This search looks for the share of Sr replaced by Ba at which SrClF (P4/nmm) has a lattice parameter c of 7.0545 Å, within 0.0200 Å. Each run uses SevenNet-l3i5 in SevenNet. Runs are available only at 0, 25, 50, 75 and 100 %.

The first setting is 75 %. It gives 7.2912 Å. This is above the target. A second run at 50 % is needed to see the trend. It gives 7.2029 Å. A linear estimate from the last two runs puts the target near 8 %. The closest setting is 0 %, which gives 7.0563 Å. The search finished after three runs. The last result is within the tolerance.